# Candidate crystals that contain zirconium for a prescribed effective electron mass

The search covers 11 crystals that contain zirconium. The target is an effective electron mass of 0.795 mₑ with a tolerance of 0.020 mₑ, and each candidate is calculated singly with LDA in Quantum ESPRESSO. The table below lists the minimum direct gap for each candidate. These values come from earlier calculations.

\begin{tabular}{lrr}
\hline
candidate & structure & minimum direct gap (eV) \\
\hline
ZrGeO4 & P-4m2 & 1.187 \\
ZrSiC2 & P6\_3mc & 0.605 \\
Zr2HfO6 & Immm & 3.601 \\
ZrTiC2 & P6\_3mc & 0.507 \\
ZrSiSe4 & I4\_1/amd & 0.922 \\
ZrGeO4 & Cmmm & 1.380 \\
PbZrO3 & cubic perovskite & 2.366 \\
BaZr2PbO6 & Pmm2 & 3.598 \\
BaSrZr2O6 & Amm2 & 3.494 \\
BaZr2PbO6 & Cmmm & 3.340 \\
ZrCdO3 & R-3 & 3.464 \\
\hline
\end{tabular}

Earlier work on crystals that contain zirconium links the minimum direct gap to the effective electron mass. Where the minimum direct gap is larger, the effective electron mass is mostly larger as well. This guides the selection.

For the first candidate, PbZrO3, the effective electron mass is 0.264 mₑ. Since the result is too low, a candidate with a larger minimum direct gap is chosen. Zr2HfO6 has a minimum direct gap of 3.601 eV and gives 0.791 mₑ. With this result the sought crystal is found. The search is complete.